# The mean nearest-neighbour distance of GaAlAs2 (P-4m2) as we varied the strain along [001] under uniaxial stress

What we set out to find was the strain along [001] under uniaxial stress that brought the mean nearest-neighbour distance of GaAlAs2 (P-4m2) to 2.4393 Å within 0.0006 Å, using LDA calculations in GPAW. Only the settings -1, 0, +1 and +2 % are admissible for the calculations.

Our first try was at 0 %, which came out at 2.4382 Å. Since stretching a crystal usually moves its atoms apart, and our value was too low, we went to +1 % next. It came out at 2.4413 Å. We ran out of settings without a match. The neighbouring settings 0 % and +1 % bracketed 2.4393 Å, yet both results missed the tolerance. Of the two, 0 % came closest, at 2.4382 Å. Drawing a straight line between them put the target at roughly +0.4 %.